# Matching a target surface energy in InAs (zinc blende) through the thickness of a film with (110) faces

Using PBEsol in GPAW 26.7.0, I searched for the thickness of a film with (110) faces at which InAs (zinc blende) has a surface energy of 0.544 J/m², within 0.004 J/m². Settings other than 4.3, 8.6, 12.9 and 17.2 Å could not be run, so only those values are covered.

At 12.9 Å, the first calculation comes out at 0.553 J/m².

Since the value is too high and a single point gives no direction, I tried 8.6 Å next, which gives 0.544 J/m².

Close enough: the result is within tolerance, and two runs were needed in total.